For Mg2Zn3CdO6 (P3m1), which biaxial strain in the (11-20) plane brings the density to 6.14 g/cm³, within 0.01 g/cm³? Each trial is a PBEsol+D3 calculation in SIESTA 5.4.2. The available settings are -1, 0, +1 and +2 %. There are no runs at any other setting.

The first run is at -1 % and gives 6.37 g/cm³. Current value: too high. The physics says that stretching a crystal usually lowers its density, so the next setting is 0 %, and it yields 6.29 g/cm³. A straight line through the last two runs reaches the target at about +1.9 %. The nearest available setting is +2 %, which gives 6.14 g/cm³. That meets the target of 6.14 g/cm³ within the tolerance, which ends the search.